Finding the pressure that gives RbF (rock salt) a prescribed volume per atom

Calculations with PBEsol in Quantum ESPRESSO are used to determine the pressure at which the volume per atom of RbF (rock salt) equals 20.73 Å³, within 0.09 Å³. Calculations can be carried out at the following settings only: 0, 1, 2 and 3 GPa.

A first run is made at 0 GPa, and a value of 22.06 Å³ is obtained.

It is known that pressure lowers the volume per atom. With the current value too high, the setting is therefore moved to 2 GPa, and 20.76 Å³ is obtained. Since this lies within the tolerance, no further run is needed.